To find which of 10 crystals of space group Pmm2 has a mean nearest-neighbour distance of 2.5636 Å, within 0.0300 Å, we run PET-MAD-S 1.6 calculations in UPET on one candidate at a time.

Here are the candidates with their known mean atomic mass:

```
candidate,mean atomic mass (u)
In2CuAg5,104.1
AlGaIn2Sb2As2,90.0
Ga2In2AsN3,60.8
AlGaIn2As2P2,67.3
BaCaPd2Si2,74.4
TaWMo2N4,76.6
Zr2HfTiSi4,65.1
CrW2MoO12,44.2
Al5GaSb2As4,62.3
CuAg11Sn4,107.8
```

We can use a trend from earlier results: in crystals of space group Pmm2, a higher mean atomic mass usually comes with a larger mean nearest-neighbour distance.

We start with CuAg11Sn4. Its mean nearest-neighbour distance comes out as 2.9260 Å. Too high. We pick a crystal with a lower mean atomic mass, AlGaIn2Sb2As2 (90.0 u), and get 2.5834 Å. This crystal meets the target within the tolerance, and the search ends after two runs.